Matching a set minimum direct gap within a group of crystals that contain boron

A minimum direct gap of 2.285 eV, within 0.200 eV, is sought among 11 crystals that contain boron. Candidates are calculated one after another with PBE+D3(BJ) in CP2K 2026.2. The crystal structures had been relaxed with PBEsol before these calculations. Each candidate's mean atomic mass is known beforehand, as listed below.

```
candidate	structure	mean atomic mass (u)
BP	zinc blende	20.89
BPO4	I-4	17.63
GaBSeO2	Ima2	38.30
AlBN2	P3m1	16.45
GaCu2BS4	I-4	41.98
Al2B3N5	C2	15.64
BAsO4	I-4	24.95
BPO4	P1	17.63
AlGaB2N4	Cm	21.79
GaBSO2	Ima2	28.92
NaLiB2F8	Amm2	16.96
```

For crystals that contain boron, earlier results link a higher mean atomic mass with a smaller minimum direct gap in most cases. The choice of the next candidate followed this rule. The first candidate is BPO4 (P1). Its minimum direct gap is 5.464 eV. This lies above the target. A higher mean atomic mass is needed. GaBSO2 has 28.92 u and gives 2.232 eV. This is the crystal that was looked for. No further crystals were checked.